**Search among crystals that contain silver for a given mean nearest-neighbour distance**

A crystal with a mean nearest-neighbour distance of 2.728 Å (tolerance 0.040 Å) is sought among 10 crystals that contain silver. Each candidate is calculated in turn, using PBE in the unnamed plane-wave code.

The candidates are listed with their known mean atomic masses:

| candidate | mean atomic mass (u) |
|---|---|
| In2CuAg4Pd (Pmm2) | 103.9 |
| LiAgB2C2 (P-3m1) | 26.7 |
| CuAg2Mo2 (I4mm) | 94.2 |
| SrCdAg4O4 (C2) | 69.6 |
| CaAg4Bi2 (R-3m) | 127.1 |
| CuAg2Sn (P-6m2) | 99.5 |
| Ag3W4 (Fmm2) | 151.3 |
| CaZrAg2Pb2 (P-62m) | 126.9 |
| GdAgHgPt (F-43m) | 165.2 |
| AgAuAs2O6 (C2/c) | 55.1 |

Among crystals that contain silver, earlier results indicate that a higher mean atomic mass mostly goes with a larger mean nearest-neighbour distance. The choice of candidates was guided by this.

Starting with In2CuAg4Pd, a mean nearest-neighbour distance of 2.844 Å is obtained. Too high. Next is CuAg2Mo2, whose mean atomic mass is lower (94.2 u). Result: 2.692 Å. With this result the search ends, since this crystal is the one being looked for.